## Identifying a crystal with a specified effective electron mass among crystals of space group P31m that contain sulfur

We sought the crystal among 12 crystals of space group P31m that contain sulfur whose effective electron mass is 0.582 mₑ, within 0.020 mₑ. The effective electron mass was calculated for one candidate at a time with PBEsol in GPAW 26.7.0. Earlier calculations provide the band gap for every candidate. These values are given in the following table.

```
candidate      band gap (eV)
Cs4Au6S5                2.23
Rb4Au6S5                2.15
K4Au6S5                 2.00
Zn3Be3Te2Se3S           1.94
Cd6SeS5                 0.96
Zn6TeS5                 1.70
Zn6Te5S                 1.07
Hg3Pb3TeSe2S3           0.39
Tl4Au6S5                0.71
Mg3Hg3Se5S              0.42
Mg3Hg3SeS5              0.69
Mg3TeS2                 2.21
```

In earlier results for crystals of space group P31m that contain sulfur, crystals whose band gap is larger mostly have a larger effective electron mass. We rely on this trend when selecting candidates.

Tl4Au6S5 was calculated first and gave an effective electron mass of 0.275 mₑ.

The value was too low. The next candidate, Zn6TeS5, has a larger band gap of 1.70 eV, and it gave 0.163 mₑ.

Zn6TeS5 did not follow the rule of thumb, since its result lay further from the target. The band gap is thus only a partial guide. With the result below the target, we turned to Cs4Au6S5, whose band gap of 2.23 eV is larger. It yielded 0.671 mₑ.

A linear estimate from the last two results places the target near a band gap of 2.14 eV. The closest remaining candidate is Rb4Au6S5 (2.15 eV), which gave 0.598 mₑ.

It is therefore the crystal that was looked for. The search required four runs.